Among 11 crystals that contain gallium, I looked for one with an effective electron mass of 0.22 mₑ to within 0.01 mₑ, running PBEsol in Quantum ESPRESSO 7.5 on one candidate after the other.

For each candidate, the minimum direct gap from earlier calculations is as follows.

```
candidate           minimum direct gap (eV)
YScGaN3 (Cmmm)                         0.51
La2AlGaO6 (I4/m)                       3.64
YAlGa2P4 (Pm)                          1.08
Al6GaN7 (R3m)                          3.21
Al5Ga3N8 (Cm)                          3.20
Sc3AlGa2N6 (Cm)                        2.69
AlGaIn2P4 (I-4)                        1.42
Al2GaIn2N5 (I-4m2)                     1.00
GaAlN2 (P-6m2)                         1.89
AlGa3InP5 (R3m)                        1.09
Na2AlGaO4 (C2/m)                       4.04
```

Earlier results for crystals that contain gallium show that those with a larger minimum direct gap mostly have a larger effective electron mass. That guides the choice of the next candidate.

The first candidate is Na2AlGaO4, with an effective electron mass of 0.34 mₑ. Too high. The next candidate is Al6GaN7, whose minimum direct gap is smaller at 3.21 eV, and it gives 0.38 mₑ. Al6GaN7 broke the rule of thumb and moved the result away from the target, so more than the minimum direct gap is involved. The search continues. To bring the value down, the next candidate has a smaller minimum direct gap: GaAlN2 (1.89 eV). The result is 0.22 mₑ. This is close enough to 0.22 mₑ, and the search ends here after three runs.